Picking from crystals of three elements a crystal with the right minimum direct gap

I looked for one of 12 crystals of three elements with a minimum direct gap of 0.5 eV within 0.1 eV, calculating the candidates one by one with HSE06 in the unnamed plane-wave code.

The table below gives the volume per atom for each candidate, taken from earlier calculations.

```
candidate,volume per atom (Å³)
Be4CdTe5 (I-4m2),24.600
Zn4SeS3 (Pmm2),20.720
LuTaO4 (Cmc2_1),13.094
Mg5ZnTe6 (P-31m),25.726
BaTiO3 (R-3),14.340
MgSiAs2 (I-42d),23.417
In2Ge2O7 (C2/m),12.968
Al4GaN5 (R-3m),8.415
ScAgO2 (R-3m),13.849
TaZn2N3 (Cmc2_1),12.703
MgNiO3 (R-3),9.210
MgWN2 (P6_3/mmc),9.584
```

For crystals of three elements, previous results suggest that where the volume per atom is larger, the minimum direct gap is mostly smaller. I let that guide the search.

1. First up was In2Ge2O7, at 3.9 eV.
2. Since the result is above the target, I picked Be4CdTe5, whose volume per atom is larger, at 24.600 Å³. It came out at 2.5 eV.
3. With the result too high, I turned to Mg5ZnTe6, which has a larger volume per atom (25.726 Å³), and obtained 0.5 eV.

This crystal fits the target, so no further candidates needed checking.